Goal: find the pressure at which PbZrO3 (Amm2) has a lattice parameter a of 4.103 Å (±0.003 Å). All runs used PBEsol in Quantum ESPRESSO 7.5. Runs are only available at 0, 1.5, 3 and 6 GPa.

I started at 0 GPa and got 4.115 Å. So far the result is too high. Because pressure usually shortens the lattice parameters, the setting moves to 1.5 GPa, which gives 4.101 Å. Close enough to 4.103 Å, so that ends the search after two runs. For exactly 4.103 Å, interpolation gives about 1.29 GPa.